The question is which of 10 crystals of three elements has a maximum zone-centre phonon frequency without LO shift of 634.5 cm⁻¹, within 20.0 cm⁻¹. We calculate the maximum zone-centre phonon frequency without LO shift one candidate at a time, with LDA in CP2K.

From earlier calculations we already know the volume per atom of every candidate. They are collected here.

| candidate | structure | volume per atom (Å³) |
|---|---|---|
| Ga4Te3Se | Pm | 27.961 |
| YAlO3 | Imma | 9.749 |
| In2PN | P-4m2 | 19.672 |
| BAsO4 | I-4 | 10.976 |
| Ni2BrN | P-4m2 | 14.121 |
| Si5Ge3Sn2 | R3m | 22.461 |
| SnPbO3 | P4mm | 13.267 |
| ZrSiC2 | R3m | 12.819 |
| ScInN2 | P4/mmm | 11.691 |
| AlBN2 | P-4m2 | 7.839 |

We are guided by earlier results for crystals of three elements, in which those with a larger volume per atom mostly show a lower maximum zone-centre phonon frequency without LO shift.

1. First we calculate ZrSiC2 and obtain 778.0 cm⁻¹.
2. Since the value is too high, we pick a candidate with a larger volume per atom. That is In2PN, at 19.672 Å³, which yields 448.9 cm⁻¹.
3. A straight line through the last two results puts the target at a volume per atom of about 15.807 Å³. Of the remaining candidates, Ni2BrN comes nearest (14.121 Å³), and it gives 619.7 cm⁻¹.

This is the crystal we were looking for, and the search ends here.